The question was which of 9 crystals of space group Pmmm that contain gold had a net spin moment per atom of 1.75 μB, within 0.07 μB. We calculated the net spin moment per atom one candidate at a time, with PBE in VASP 6.6.1. Earlier calculations gave the volume per atom of each candidate. The table lists them.

| candidate | volume per atom (Å³) |
|---|---|
| Fe4Co2AgAu | 13.27 |
| V7GaFe2Au2 | 13.80 |
| Fe2CoAu | 13.26 |
| Fe2Co3Au3 | 13.88 |
| Mn2AuPd | 15.24 |
| V8MnAlAu2 | 14.18 |
| V8CrAlAu2 | 14.10 |
| V9AlAu2 | 14.24 |
| ZnFe9Au2 | 13.21 |

For crystals of space group Pmmm that contain gold, earlier data linked volume per atom and net spin moment per atom. A larger volume per atom mostly came with a smaller net spin moment per atom. That guided which candidate we tried. First came V9AlAu2. Its net spin moment per atom was 0.15 μB. Below the target. A crystal with a smaller volume per atom was needed. We took ZnFe9Au2 (13.21 Å³), which gave 1.97 μB. The linear estimate gave a volume per atom of about 13.33 Å³. Fe4Co2AgAu, at 13.27 Å³, was the nearest candidate left. Its result was 1.76 μB. That result lay within the tolerance. This was the crystal looked for, found after three runs.